**Searching over the biaxial strain in the (110) plane for a wanted density of Ti2NbAl10W3 (P4mm)**

Here we search for the biaxial strain in the (110) plane that gives Ti2NbAl10W3 (P4mm) a density of 6.859 g/cm³, to within 0.020 g/cm³. The calculations are done with LDA, using VASP 6.6.1. It helps to know from the start that runs are possible only at -1.5, 0, +1.5 and +3 % and at no setting in between.

The search starts at 0 %, where the result is 7.012 g/cm³. Let us use what we know from physics. The current value is too high, and stretching a crystal usually lowers its density. That points us toward +1.5 %, and the calculation gives 6.848 g/cm³. This is within the tolerance, so we stop. In total the search needed two runs.